## Which of the crystals that contain niobium has the formation energy we want

The question was which of 10 crystals that contain niobium comes to a formation energy of −0.85 eV/atom, within 0.04 eV/atom. I calculated the formation energy one candidate at a time with PBE in GPAW. For each candidate, the mean nearest-neighbour distance is known from earlier calculations. Here they are:

```
candidate         mean nearest-neighbour distance (Å)
K2NbSbO6 (Fm-3m)                                 2.17
NbW3 (P2/m)                                      2.77
Zr3NbSi4 (Pmmm)                                  2.69
Nb4Ni3P8 (P-4m2)                                 2.40
Nb5N6 (P6_3/mcm)                                 2.15
HfNbC2 (R-3m)                                    2.27
NbW (P2_1/m)                                     2.78
TiNbCN (R3m)                                     2.16
KNbAg2S4 (I-42m)                                 2.48
TaNbP2 (C2/m)                                    2.46
```

Among crystals that contain niobium, a larger mean nearest-neighbour distance has mostly gone with a higher formation energy in earlier results, which helped decide which candidate to try.

The first candidate was NbW, with a formation energy of −0.05 eV/atom. That is too high, so next I took a crystal with a smaller mean nearest-neighbour distance: TaNbP2, whose mean nearest-neighbour distance is 2.46 Å. It gave −0.59 eV/atom. A linear estimate from the last two results gives a mean nearest-neighbour distance of roughly 2.31 Å, so I took HfNbC2, the nearest of those left at 2.27 Å, and got −0.83 eV/atom. That matches −0.85 eV/atom, so this crystal is the one the search was after.